Which of 15 crystals of space group Fm-3m has a mean nearest-neighbour distance of 3.1183 Å, within 0.0300 Å? The mean nearest-neighbour distance is calculated with PET-OMAD-S+D3(BJ) in UPET, one candidate at a time.

We already have the mean atomic mass for all candidates, as listed here.

```json
[
  {"candidate": "Ba2MgWO6", "mean atomic mass (u)": 58},
  {"candidate": "Ba2TiSnO6", "mean atomic mass (u)": 54},
  {"candidate": "Ba2LuTaO6", "mean atomic mass (u)": 73},
  {"candidate": "Cs2NaYF6", "mean atomic mass (u)": 49},
  {"candidate": "Cs2LuAgI6", "mean atomic mass (u)": 131},
  {"candidate": "Sr2ZnMoO6", "mean atomic mass (u)": 43},
  {"candidate": "Cs2NaInCl6", "mean atomic mass (u)": 62},
  {"candidate": "Ba2YTaO6", "mean atomic mass (u)": 64},
  {"candidate": "BaTi2PbO6", "mean atomic mass (u)": 54},
  {"candidate": "Ba2CdWO6", "mean atomic mass (u)": 67},
  {"candidate": "Ba2HfTiO6", "mean atomic mass (u)": 60},
  {"candidate": "Cs2NaYCl6", "mean atomic mass (u)": 59},
  {"candidate": "BaSrZr2O6", "mean atomic mass (u)": 50},
  {"candidate": "Ba2ZnMoO6", "mean atomic mass (u)": 53},
  {"candidate": "Cs2NaYBr6", "mean atomic mass (u)": 86}
]
```

To choose among the candidates, we use what earlier results show for crystals of space group Fm-3m: a higher mean atomic mass mostly comes with a larger mean nearest-neighbour distance.

The first candidate is Ba2HfTiO6, with a mean nearest-neighbour distance of 2.1544 Å. Since the value lies below the target, we take Cs2NaYBr6, whose mean atomic mass is higher at 86 u. Its result is 2.9655 Å. Too low, so a higher mean atomic mass is wanted next. Cs2LuAgI6, with 131 u, gives 3.1323 Å. So this crystal meets the target 3.1183 Å, and no further candidates need to be checked.